Using PBE in Quantum ESPRESSO, we look for the biaxial strain in the (001) plane that brings the density of ScSi4Sn3 (Pm-3m) to 4.670 g/cm³, with a tolerance of 0.010 g/cm³. The available settings are limited to -1.5, -0.75, 0, +0.75 and +1.5 %.

Our first try is at 0 %, which gives 4.777 g/cm³. Our current value is too high, and stretching a crystal usually lowers its density. The search therefore moves to +1.5 %, which gives 4.670 g/cm³. This is close enough to the target, and no further runs are needed.